## Screening crystals of space group Pmmm for a prescribed transverse speed of sound

Which of 10 crystals of space group Pmmm has a transverse speed of sound of 4.055 km/s, within 0.060 km/s? Candidates are calculated one at a time with MACE-MPA-0 in MACE. Earlier calculations provide the mean nearest-neighbour distance for every candidate. The following table collects these values.

| candidate | mean nearest-neighbour distance (Å) |
|---|---|
| ZrHfTi2N4 | 2.195 |
| TiAl2Mo | 2.682 |
| Fe2CoNi2Pt3 | 2.609 |
| CoNi2Pt | 2.507 |
| Fe6Co5Ni | 2.471 |
| HfTi2NbO8 | 2.018 |
| Al6Cu5Ag | 2.621 |
| Al6Cu5Ir | 2.578 |
| ZrTaSi2 | 2.656 |
| Fe2PdPt | 2.693 |

We rely on a trend found in earlier results for crystals of space group Pmmm. A larger mean nearest-neighbour distance there mostly comes with a lower transverse speed of sound. This trend informs which candidate to try.

Starting with Fe6Co5Ni, the result is 3.430 km/s.

The value lies below the target. The next choice is ZrHfTi2N4, with a smaller mean nearest-neighbour distance of 2.195 Å. It gives 4.053 km/s.

This crystal is the one that was sought. Its value matches the target of 4.055 km/s within the tolerance.